In this exercise, the biaxial strain in the (0001) plane is varied until the mean nearest-neighbour distance of Ga8TeSe7 (P3m1) lies within 0.0008 Å of 2.4674 Å. The mean nearest-neighbour distance is calculated with PET-OMat-S+D3(BJ) in UPET 0.3.1. For this exercise, the available settings are limited to -2.4, -1.6, -0.8 and 0 %.

We start at 0 % and obtain 2.4781 Å. So far the result is too high, and it is known that stretching a crystal usually moves its atoms apart. The search therefore continues with −0.8 % and obtains 2.4727 Å. The last two runs, joined by a straight line, point to about −1.59 %. At −1.6 %, the nearest setting available, the result is 2.4674 Å. At −1.6 %, with 2.4674 Å, the target of 2.4674 Å is met. The search took three runs.

Below, each run appears in the order it was made.

| strain (%) | mean nearest-neighbour distance (Å) |
|---|---|
| 0 | 2.4781 |
| −0.8 | 2.4727 |
| −1.6 | 2.4674 |